Target: a minimum direct gap of 6.442 eV, within 0.200 eV, among 12 crystals that contain oxygen. Each candidate is calculated separately with PBEsol+D3(BJ) in GPAW. These runs start from structures that PBEsol had already relaxed.

For reference, the mean atomic mass of each candidate, known beforehand:

| candidate | structure | mean atomic mass (u) |
|---|---|---|
| Cu7AuO4 | P2/m | 58.8 |
| MgZnO2 | Cm | 30.4 |
| SiO2 | Cc | 20.0 |
| CdCO3 | R-3c | 34.5 |
| MgZnO2 | P3m1 | 30.4 |
| Cs6Br4O | R-3c | 103.0 |
| Mg3Zn4CdO8 | Pm | 35.9 |
| AlBiO4 | I-4 | 50.0 |
| Sr2InPO6 | Fm-3m | 41.7 |
| SiO2 | P4_12_12 | 20.0 |
| SiO2 | P6_222 | 20.0 |
| Ba4As2O | I4/mmm | 102.2 |

Past results on crystals that contain oxygen point one way. A higher mean atomic mass usually comes with a smaller minimum direct gap, and that helps decide what to try. I started with Ba4As2O, which gives a minimum direct gap of 0.555 eV. The result is below the target, so the next candidate should have a lower mean atomic mass. SiO2 (Cc) has 20.0 u and comes out at 6.356 eV. That is the one. Finished after two runs.